Target: an elastic constant C44 of 71.4 GPa for Pd (fcc), within 0.5 GPa. The pressure is varied. Runs use PET-OMAD-S in UPET 0.3.1. Runs are available only at 0, 2, 4, 6 and 8 GPa.

The search starts at 0 GPa. The result is 65.6 GPa.

Since the first value was too low and came from an end setting, the search can only move one way. It moves to 2 GPa, which gives 69.9 GPa.

Right direction, but not far enough. So the next run is at 4 GPa. Result: 72.5 GPa.

No available setting hits 71.4 GPa. Between 2 GPa and 4 GPa the result crosses the target, but both ends fall outside the tolerance. Nearest: 4 GPa, 72.5 GPa. Straight-line estimate: about 3.2 GPa.